What biaxial strain in the (010) plane gives Ti2NbGe6 (C222) the wanted mean nearest-neighbour distance

I search for the biaxial strain in the (010) plane that gives Ti2NbGe6 (C222) a mean nearest-neighbour distance of 2.656 Å (tolerance 0.003 Å), calculating with r2SCAN in GPAW 26.7.0. The settings available to me are -3, -2, -1 and 0 %, and no others.

Run 1, at -1 %, gives 2.638 Å.

The last result is too low, and stretching a crystal usually moves its atoms apart. I therefore chose 0 % as the next setting. Result: 2.658 Å.

That is within the tolerance, so I stop here after two runs.

Interpolating between runs places exactly 2.656 Å near -0.10 %.